## Searching crystals that contain hafnium for a target volume per atom

The runs below search 14 crystals that contain hafnium for one with a volume per atom of 18.09 Å³, within 0.20 Å³. Candidates are taken in turn, and each is calculated with MS-PBEl in VASP.

The known mean atomic masses of the candidates are given in the table that follows.

| candidate | structure | mean atomic mass (u) |
|---|---|---|
| HfTiO4 | I-4m2 | 48 |
| Hf6Ta2Si2GeC | C2 | 131 |
| Zr2HfAlN | Cmcm | 80 |
| Hf3SnO8 | Immm | 65 |
| Hf3TaSiC | Aem2 | 126 |
| HfGe5N8 | I-4 | 47 |
| Hf2GeN4 | I-42d | 69 |
| Hf2AlSi2 | Immm | 88 |
| Hf3AlN | Cmcm | 115 |
| Hf3TaSiGe | Aem2 | 136 |
| HfTiMo2N2 | Pm | 74 |
| ZrHf2AlN | Cmc2_1 | 98 |
| HfNi2Si2 | I4/mmm | 70 |
| HfN | NiAs type | 96 |

For crystals that contain hafnium, earlier results show that the mean atomic mass and the volume per atom mostly rise together, with a higher mean atomic mass usually meaning a larger volume per atom. This pattern guided which candidates were tried.

A first calculation, for Hf2AlSi2, returns 16.63 Å³.

To bring the value up, the search turns to ZrHf2AlN, which has a higher mean atomic mass of 98 u. Its result is 16.91 Å³.

Being below the target, this calls for a higher mean atomic mass. The next candidate is therefore Hf3AlN, whose mean atomic mass of 115 u leads to 16.58 Å³.

With Hf3AlN, the result moved the wrong way despite the rule of thumb, so other factors besides the mean atomic mass play a part. The search is continued. Being below the target, this calls for a higher mean atomic mass. The next candidate is therefore Hf3TaSiGe, whose mean atomic mass of 136 u leads to 17.95 Å³.

With this the search ended, since this crystal meets the target of 18.09 Å³, after four runs in total.